Among 11 crystals of three elements, we seek one whose mean nearest-neighbour distance equals 2.525 Å within 0.004 Å. The mean nearest-neighbour distance is computed with EAM in LAMMPS 22 Jul 2025, for a single candidate per run.

The following table gives the known mean atomic mass of the candidates.

| candidate | mean atomic mass (u) |
|---|---|
| Fe3CoNi4 (Pm) | 57.7 |
| FeNi2Pt (R-3m) | 92.1 |
| Ti2TaW3 (P3m1) | 138.0 |
| CoNiPd2 (R3m) | 82.6 |
| Fe2Co3Ni3 (P-4m2) | 58.1 |
| FeCoNi (Amm2) | 57.8 |
| TiCo4W (P-6m2) | 77.9 |
| Ta8Ni3Pt (Ibam) | 151.6 |
| Ni2PdPt (Pmm2) | 104.7 |
| NiCu6Pt (P4/mmm) | 79.4 |
| Al2CuPt2 (P3m1) | 101.5 |

To guide the choice, we rely on a trend seen in earlier results for crystals of three elements: where the mean atomic mass is higher, the mean nearest-neighbour distance is mostly larger as well.

1. The first candidate is TiCo4W. Its mean nearest-neighbour distance comes out as 2.502 Å.
2. That is too low, so a crystal with a higher mean atomic mass is next: CoNiPd2, with a mean atomic mass of 82.6 u. It gives 2.599 Å.
3. Since we are above the target, we move to a lower mean atomic mass. NiCu6Pt, at 79.4 u, gives 2.526 Å.

This crystal is therefore the one we were looking for, and the search ends after three runs.